Calculations with PBE in Quantum ESPRESSO were used to determine the biaxial strain in the (001) plane for which Na2Ti2Sb2O (I4/mmm) reaches a density of 4.64 g/cm³, within 0.01 g/cm³. Calculations are available only at -2.4, -1.2, 0, +1.2 and +2.4 %, so the answer is limited to these settings.

A first calculation at +1.2 % yields 4.54 g/cm³.

So far the result is too low. Because stretching a crystal usually lowers its density, the search continued with -1.2 % and obtained 4.64 g/cm³.

This lies within the tolerance around the target of 4.64 g/cm³, so the search ends after two runs.